Here are 12 crystals that contain thallium. We want one whose volume per atom comes to 31.3 Å³, within 0.6 Å³. Candidates are calculated one after another with PBE in the unnamed plane-wave code. The following table lists the known mean atomic mass of each candidate:

| candidate | mean atomic mass (u) |
|---|---|
| Sr2TlO2 (I4/mmm) | 82.3 |
| TlO3 (P6_3/mmc) | 63.1 |
| Be2Tl (Immm) | 74.1 |
| Tl3MoSb2 (R-3m) | 158.8 |
| CsTl (wurtzite) | 168.6 |
| YTl2 (fluorite) | 165.9 |
| BeTlMo (P4/nmm) | 103.1 |
| VTlSe3 (cubic perovskite) | 98.4 |
| Ba2V3Tl5O12 (P1) | 74.6 |
| Tl3S2 (P-3m1) | 135.5 |
| TiTl2 (I4/mmm) | 152.2 |
| TlGe (CsCl type) | 138.5 |

For crystals that contain thallium, the mean atomic mass and the volume per atom tend to rise together. Earlier results show that a higher mean atomic mass mostly means a larger volume per atom. The search follows that hint.

First up is CsTl, with a result of 53.5 Å³.

That is too high, so the next candidate should have a lower mean atomic mass. The choice is Sr2TlO2, whose mean atomic mass is 82.3 u. It gives 29.5 Å³.

By a linear estimate, the target sits at a mean atomic mass of about 88.8 u. The best match left is VTlSe3, whose mean atomic mass is 98.4 u. The calculation gives 24.0 Å³.

With VTlSe3, the value went the wrong way. The mean atomic mass clearly does not tell the whole story. We continue. Because the last result is too low, we move to Tl3S2, whose mean atomic mass of 135.5 u is higher. The calculation yields 30.0 Å³.

A linear estimate from the last two results points to a mean atomic mass near 143.5 u. The closest remaining candidate is TlGe, with 138.5 u. Its result is 25.2 Å³.

The result for TlGe moved away from the target, against the rule of thumb. So the mean atomic mass is not all that counts. The search goes on. To raise the result, we selected a crystal with a higher mean atomic mass: Tl3MoSb2, at 158.8 u. Its calculation yields 31.3 Å³.

This crystal is the one the search was looking for.